**Crystals that contain platinum: identification of a crystal with a target density of states near the Fermi level**

Among 13 crystals that contain platinum, one with a density of states near the Fermi level of 0.999 states/eV per atom (tolerance 0.030 states/eV per atom) is sought. Each candidate is calculated in turn at the r2SCAN level in the unnamed code.

For all candidates the mean atomic mass is available in advance:

| candidate | structure | mean atomic mass (u) |
|---|---|---|
| Al3Pt2 | P-3m1 | 94.2 |
| PtRhIr2 | P4mm | 170.6 |
| Ag3Pt | P6_3/mmc | 129.7 |
| Al2NiPt | I4/mmm | 76.9 |
| Al2Cu3Pt3 | R-3m | 103.7 |
| Al3NiPt | P3m1 | 66.9 |
| Cu3Pt | Cu3Au type | 96.4 |
| Pt3Ru2 | R-3m | 157.5 |
| Cu3Pt | Fm-3m | 96.4 |
| CoPt3 | Cu3Au type | 161.0 |
| PtSn4 | Ccce | 134.0 |
| Al3NiCuPt | Amm2 | 66.4 |
| PtIr | WC type | 193.7 |

Earlier results show that densities of states near the Fermi level of crystals that contain platinum mostly rise with their mean atomic masses. The choice of candidates follows this.

PtSn4 is calculated first and gives 0.284 states/eV per atom.

The result falls short of the target. The next candidate has a higher mean atomic mass: PtIr (193.7 u), which gives 1.658 states/eV per atom.

A straight line through the last two results puts the target at a mean atomic mass of about 165.1 u. Of the remaining candidates, CoPt3 comes nearest (161.0 u), and it gives 0.747 states/eV per atom.

From a straight line through the two most recent results, the target lies at a mean atomic mass of about 170.0 u. The next run is therefore PtRhIr2 (mean atomic mass 170.6 u), giving 1.015 states/eV per atom.

This is the required crystal. The search is complete after four runs.